The task is to find which of 16 crystals of three elements has an effective electron mass of 0.949 mₑ, within 0.030 mₑ. The effective electron mass is computed with PBEsol in Quantum ESPRESSO 7.5, one candidate at a time. The band gaps of the candidates, known from earlier calculations, are as follows:

| candidate | structure | band gap (eV) |
|---|---|---|
| MoPbO4 | I4_1/a | 2.55 |
| Al2Se2S | Cm | 1.21 |
| ZnBeTe2 | P3m1 | 1.60 |
| Zr2HfO6 | I4/mmm | 3.42 |
| Rb2MnF4 | I4/mmm | 2.17 |
| Zn2HgS3 | I-4m2 | 0.86 |
| La2Zr2O7 | Fd-3m | 3.87 |
| B3AsP2 | Pmm2 | 1.00 |
| YScN2 | P-4m2 | 1.73 |
| ScAlO3 | cubic perovskite | 1.45 |
| Ga2CdO4 | Cc | 1.02 |
| IClO | R-3 | 1.04 |
| Ga3SbP2 | I-4m2 | 0.45 |
| KGaO2 | R-3m | 3.32 |
| La4Y2O9 | R3 | 3.95 |
| SiSn3O8 | Immm | 1.41 |

For crystals of three elements, previous results indicate that the effective electron mass mostly rises with the band gap: a larger band gap tends to mean a larger effective electron mass. The choice of candidate follows this trend.

The first candidate is YScN2, and its effective electron mass comes out at 0.740 mₑ.

That is below the target, so the next candidate should have a larger band gap: MoPbO4, whose band gap is 2.55 eV. It gives 0.961 mₑ.

That meets the requirement, and this crystal is the one the search was after. The search took two runs.